The question is which pressure brings the lattice parameter c of AgPN2 (I-42d) to 7.3501 Å, within 0.0080 Å. It is answered by LDA calculations carried out with CP2K 2026.2. Runs are available at 0, 4, 8, 12 and 16 GPa and at no intermediate or further settings.

The first run, at 4 GPa, gives 7.4735 Å. It is known that pressure usually shortens the lattice parameters. With the current value too high, this points to 8 GPa as the next setting. The run gave 7.4316 Å.

Drawing a straight line through the last two points puts the target near 15.8 GPa. The run at 16 GPa, the nearest available setting, gives 7.3521 Å. Since this is close enough to 7.3501 Å, the search is complete.

For reference, the runs described above are collected in the table below in the order in which they were made.

```
pressure (GPa)   c (Å)
4               7.4735
8               7.4316
16              7.3521
```